Tuning the volume per atom of Cd8Se3S5 (Pm) by strain along [001] under uniaxial stress

Calculations with PET-MAD-S 1.6 in UPET were used to determine the strain along [001] under uniaxial stress for which Cd8Se3S5 (Pm) reaches a volume per atom of 26.540 Å³, within 0.005 Å³. The available runs are restricted to -0.5, 0, +0.5 and +1 %, and intermediate settings were not computed.

The search began at 0 %, where the value is 26.578 Å³. So far the result is too high. Because stretching a crystal usually gives it more volume, the search continued with -0.5 % and obtained 26.537 Å³. The result falls within the tolerance, so no further runs are needed. In total the search took two runs. Interpolated between the calculated points, the value would be exactly 26.540 Å³ at around -0.463 %.